### Effective hole mass across crystals that contain sodium: search for a target value

Among 8 crystals that contain sodium, I searched for one whose effective hole mass is 1.797 mₑ to within 0.050 mₑ. Each candidate was calculated separately with PBE in Quantum ESPRESSO.

For each candidate, the band gap from earlier calculations is as follows.

```
candidate	band gap (eV)
Na4BrCl3 (I4/mmm)	4.7
NaLaZr2O6 (I-42m)	3.7
NaPS3 (C2/m)	1.9
NaAg4I5 (C2/m)	1.3
NaYC2O6 (C2)	4.7
NaBeAs (half-Heusler)	1.6
NaLiNb2S6 (R3)	0.9
KNa2SbCl6 (P4/m)	1.2
```

I guide the choice by a trend seen in earlier results for crystals that contain sodium: those with a larger band gap mostly have a larger effective hole mass.

I began with NaAg4I5, whose effective hole mass I calculated as 0.538 mₑ.

Since the value falls short of the target, I took NaLaZr2O6, whose band gap is larger at 3.7 eV. The result was 1.276 mₑ.

To bring the value up, I picked Na4BrCl3, with a larger band gap (4.7 eV), and got 1.795 mₑ.

This is the crystal the search was meant to find, and no further candidates need checking.